The goal was to identify which of 12 crystals that contain palladium has a maximum atomic spin moment of 0.92 μB to within 0.10 μB. For this purpose, the maximum atomic spin moment was calculated with LAK in VASP 6.6.1, one candidate after another. The crystal structures used in these calculations had been relaxed beforehand with PBEsol.

The table below lists the density of states near the Fermi level of each candidate, as known from earlier calculations.

| candidate | structure | DOS within 0.2 eV of the Fermi level (states/eV per atom) |
|---|---|---|
| Co3Ni3Pd | R3 | 0.84 |
| FePd3 | C2/m | 0.69 |
| Co4NiPd3 | Amm2 | 0.74 |
| CoPdGe | P4/nmm | 0.42 |
| CoPd | WC type | 0.86 |
| Co6NiPd | Pm | 0.73 |
| Fe2Ni3Pd3 | Pm | 0.65 |
| FePd | P4/mmm | 0.53 |
| MnFeNi3Pd3 | Pmm2 | 0.44 |
| Ni5Pd2Pt | P4/mmm | 1.04 |
| Mn2FePd3 | Pmmm | 0.42 |
| FeNiPdPt | Pmmm | 0.53 |

The choice of candidates was guided by earlier results for crystals that contain palladium, in which a higher density of states near the Fermi level mostly goes together with a smaller maximum atomic spin moment.

For the first candidate, Co4NiPd3, we obtain a maximum atomic spin moment of 2.09 μB. As the value lies above the target, the search continued with CoPd, which has a higher density of states near the Fermi level of 0.86 states/eV per atom and gives 2.12 μB. The value for CoPd departs further from the target, against the expected trend, so the density of states near the Fermi level evidently does not determine the outcome on its own. We nevertheless continued the search. As the value lies above the target, the search continued with Ni5Pd2Pt, which has a higher density of states near the Fermi level of 1.04 states/eV per atom and gives 0.97 μB. Its value matches the target of 0.92 μB within the tolerance, so this is the crystal that was sought.